# Thickness of a film with (100) faces as a means of setting the ionisation energy of InHO2 (Pmn2_1)

We determine the thickness of a film with (100) faces at which the ionisation energy of InHO2 (Pmn2_1) reaches 6.403 eV to within 0.008 eV, using PBE+D4 calculations performed with VASP. All calculations were performed on structures previously relaxed at the PBE level. The available runs are restricted to settings of 6.7, 10, 13.3 and 16.7 Å.

The first run, at 6.7 Å, gives 6.674 eV. A result that is too high at the outermost setting leaves only one direction open. The subsequent run therefore used 10 Å, for which the value was 6.478 eV. Moving further in the same direction, a run at 13.3 Å is performed, giving 6.426 eV. The change was in the correct direction yet insufficient. Continuing to 16.7 Å yields 6.407 eV. The value thus meets the target of 6.403 eV within the stated tolerance, and the search ends here after four runs.